Sought: the share of Si replaced by Ti at which the density of SiO2 (P3_121) reaches 2.39 g/cm³, within 0.02 g/cm³. This is answered by calculations with PET-OMat-S in UPET 0.3.1. Calculations are possible at 0, 33.3, 66.7 and 100 % and at no other setting.

A first run at 0 % gives 2.50 g/cm³.

The result from the first run, made at one end of the settings, is too high. The search is thus confined to one side, and 33.3 % follows. The value obtained is 2.39 g/cm³.

This is close enough to the target. The search was completed in two runs.